# Finding the thickness of a film with (110) faces that gives CdSe (zinc blende) the minimum direct gap we want

We now use GPAW and WC to find out at what thickness of a film with (110) faces the minimum direct gap of CdSe (zinc blende) comes to 1.34 eV, allowing a tolerance of 0.02 eV. A separate method, PBE, was used to relax the crystal structures before these calculations were run. Only the following settings are available for the runs: 6.6, 8.8, 11 and 13.2 Å.

Our first calculation is at 13.2 Å. The result is 1.07 eV. Our first run sat at one end of the range of settings, and the value it gave was too low. The only way forward is towards the other end, so we try 8.8 Å next and obtain 1.34 eV. That is close enough to the target of 1.34 eV, and we can stop.